Calculations with PBE in VASP are used to find the thickness of a film with (111) faces at which Fe (bcc) has a net spin moment per atom of 2.59 μB, within 0.01 μB. No settings other than 4.1, 4.9, 5.7 and 6.6 Å can be used for runs.

A first run is made at 4.9 Å and gives 2.69 μB.

This is too high, and one run does not show which way to go, so a second run is made at 4.1 Å. It gives 2.72 μB.

The search is reversed after a step in the wrong direction, and 5.7 Å is calculated next, giving 2.67 μB.

The last step went the right way but not far enough, so 6.6 Å, further on, is run next. It gives 2.59 μB.

The target of 2.59 μB is thereby met within the tolerance. No further runs are needed.